### Which of the crystals of space group Fmm2 has the wanted density?

Question: which of these 15 crystals of space group Fmm2 reaches a density of 12.7 g/cm³, within 0.4 g/cm³? We answer it with GFN1-xTB in tblite 0.8.0, one candidate per run.

Below is the mean atomic mass of each candidate. These values are already known.

| candidate | mean atomic mass (u) |
|---|---|
| Al3InAs2P2 | 50.94 |
| Si4GeSn3 | 67.64 |
| BN | 12.41 |
| SiSn3 | 96.05 |
| PtRu7 | 112.82 |
| Si2Ge3Sn3 | 78.77 |
| Si2GeSn | 61.88 |
| Ru | 101.07 |
| Al2Ga2SbAs3 | 67.49 |
| BP | 20.89 |
| AlB7P8 | 21.90 |
| B8PN7 | 13.47 |
| Ge3Sn | 84.15 |
| Al2Ga5InSb2P6 | 59.17 |
| AlB6As7 | 44.02 |

Which candidate comes next? For crystals of space group Fmm2, earlier results help. A higher mean atomic mass there mostly means a higher density.

The search begins with Al2Ga5InSb2P6, which gives 4.1 g/cm³. This is too low. So we pick a crystal with a higher mean atomic mass: PtRu7, with 112.82 u. It gives 12.9 g/cm³. This value is close enough to 12.7 g/cm³. We have found our crystal.